# Crystals of three elements: screening for a target elastic constant C13

The task is to find which of 9 crystals of three elements has an elastic constant C13 of 73.5 GPa, within 4.0 GPa. The elastic constant C13 is calculated for one candidate at a time with r2SCAN in VASP. Earlier calculations provide the mean nearest-neighbour distance for every candidate, as given in the following table.

```
candidate          mean nearest-neighbour distance (Å)
MgAs2O6 (P-42_1m)                                 1.78
Al2GaAs3 (I-4m2)                                  2.46
AlCuSe2 (R-3m)                                    2.33
Al3SbP2 (P3m1)                                    2.41
KHgSb (P6_3/mmc)                                  3.13
Sc5InN6 (P4/mmm)                                  2.24
Ga2TeSe2 (I4_1md)                                 2.45
Be2TeSe (I-42d)                                   2.30
ZrSiS4 (I4_1/amd)                                 2.21
```

Previous results for crystals of three elements point to an opposing tendency, namely that a larger mean nearest-neighbour distance mostly accompanies a lower elastic constant C13. This informs the choice. For KHgSb, the first candidate, the calculation gave 7.7 GPa. The result falls short of the target. The next candidate is therefore Al2GaAs3, whose mean nearest-neighbour distance is smaller at 2.46 Å. Its result was 53.9 GPa. A linear estimate from the last two results placed the target at a mean nearest-neighbour distance of about 2.18 Å. The nearest candidate left was ZrSiS4 (2.21 Å), which gave 62.0 GPa. The straight line through the two latest results met the target at a mean nearest-neighbour distance of about 1.86 Å, and MgAs2O6, at 1.78 Å, was the nearest candidate left. It gave 125.8 GPa. The search ends here without a match. On the results so far and the rule that guided the search, the wanted crystal should have a mean nearest-neighbour distance between 1.78 Å and 2.21 Å, yet none of the untried candidates falls in that range. The closest result was that of ZrSiS4, at 62.0 GPa.